We had 11 crystals of space group Pm-3m and wanted one with a density of 6.06 g/cm³, give or take 0.20 g/cm³. Each candidate took its own PBE+SOC calculation in VASP, one after the other. The mean atomic mass of every candidate was already known and was listed as follows.

| candidate | mean atomic mass (u) |
|---|---|
| Au | 197.0 |
| V3RuN | 53.6 |
| As | 74.9 |
| Pb | 207.2 |
| Sn | 118.7 |
| Ge | 72.6 |
| Sb | 121.8 |
| In | 114.8 |
| Ga | 69.7 |
| Te | 127.6 |
| Cd | 112.4 |

Among crystals of space group Pm-3m, earlier results showed a higher mean atomic mass mostly going with a higher density, and that guided which candidate we picked.

We started with Ga, which gave 5.73 g/cm³. Since the result was below the target, we moved to a higher mean atomic mass and took As (74.9 u), which gave 6.11 g/cm³. That matched the target of 6.06 g/cm³, and the search ended after two runs.